Screening crystals of space group Cm for a target density

Among 15 crystals of space group Cm, the aim is to find a crystal with a density of 7.968 g/cm³, within 0.200 g/cm³. Each candidate is calculated in turn, using r2SCAN+D3(BJ) in VASP.

The mean atomic mass of every candidate is already known and is listed in the table below.

```
candidate    mean atomic mass (u)
W2MoSeS5                    78.10
Sb4As2Te3Se                109.87
NbWS4                       67.50
NbWSe4                      98.77
VWS4                        60.50
NbW3TeSe4S3                 98.67
Be2IBr3                     64.11
W4Se7S                     110.02
ZrSn3Se7S                   86.02
Ga5InS6                     54.65
W4Te3Se5                   126.08
Al3InSe4                    63.96
Bi4Te3SeS2                 136.18
NbAsS4                      49.34
NbWTe4                     131.19
```

For crystals of space group Cm, a higher mean atomic mass has mostly been found together with a higher density in earlier results. The search uses this to decide which candidate to calculate next. Beginning with W2MoSeS5, the workflow obtains a density of 7.054 g/cm³. This is too low, so the next candidate should have a higher mean atomic mass. The choice is ZrSn3Se7S, whose mean atomic mass is 86.02 u, and it gives 5.513 g/cm³. Contrary to the rule of thumb, ZrSn3Se7S lands further from the target, so the mean atomic mass cannot be the only factor. The search goes on. Since the result lies below the target, a crystal with a higher mean atomic mass is taken next: W4Te3Se5, at 126.08 u, which gives 9.310 g/cm³. Following a straight line through the previous two results, the target should lie at a mean atomic mass near 111.92 u. Of the crystals not yet calculated, W4Se7S (110.02 u) is closest, giving 9.010 g/cm³. Since the result lies above the target, a crystal with a lower mean atomic mass is taken next: NbW3TeSe4S3, at 98.67 u, which gives 7.984 g/cm³. The result matches the target of 7.968 g/cm³ within the tolerance, so the search stops with this crystal.